This search targets a mean nearest-neighbour distance of 2.789 Å, within 0.030 Å, among 11 crystals that contain tellurium. Each candidate is calculated separately with PBE in CP2K 2026.2.

For all candidates, the mean atomic mass is available beforehand:

| candidate | mean atomic mass (u) |
|---|---|
| Zn2Cd2TeS3 (Pm) | 72.4 |
| GeBi2Te4 (I-4m2) | 143.0 |
| InBTeF4 (F-43m) | 47.0 |
| Sr6TeCN2 (P4/mmm) | 69.3 |
| ZnTe (NiAs type) | 96.5 |
| Cd4Te3Se (P3m1) | 113.9 |
| Hg4TeSeS2 (P3m1) | 134.1 |
| Zn4Te3O (P-43m) | 82.5 |
| P2Te (P6_3/mmc) | 63.2 |
| GeSnTe2 (Cm) | 111.6 |
| Cd2Pb2Te3Se (Pmmm) | 137.6 |

Prior data on crystals that contain tellurium link a higher mean atomic mass with a larger mean nearest-neighbour distance in most cases. This relation directs the search. For GeBi2Te4, the first candidate, the mean nearest-neighbour distance comes out as 3.077 Å. Too high: the next candidate needs a lower mean atomic mass. Cd4Te3Se, at 113.9 u, yields 2.808 Å. After two runs, this crystal is identified as the one sought.